# Searching crystals of space group Imm2 that contain phosphorus for a target band gap

The question is which of 14 crystals of space group Imm2 that contain phosphorus has a band gap of 2.11 eV. A tolerance of 0.08 eV is allowed. Each candidate is calculated one at a time with LAK in VASP. Before these calculations, the structures had been relaxed with PBEsol. Below, each candidate appears with its known mean atomic mass.

```
candidate    mean atomic mass (u)
TaNbAsP                     94.94
Ga2InSb2P                   88.13
Al7As2P3N2                  32.83
AlIn2Sb2P                   88.52
AlIn2SbP2                   73.39
Ga2InAsP2                   65.19
Nb2AsP                      72.93
GaIn4As3P2                  81.57
In5As3P2                    86.08
Ga2In3As3P2                 77.06
Al2In5As6P                  79.18
AlIn2P3                     58.26
Ga3AsP2                     57.67
Ga3In2As3P2                 72.55
```

We limit the rule to crystals of space group Imm2 that contain phosphorus. For these, earlier results show that a higher mean atomic mass mostly means a smaller band gap. The next candidate is chosen accordingly.

The search begins with Ga2In3As3P2. It gives 1.06 eV. The result lies below the target. So we move to a lower mean atomic mass. Ga3AsP2, with 57.67 u, gives 2.08 eV. This crystal meets the target of 2.11 eV. The search stops here.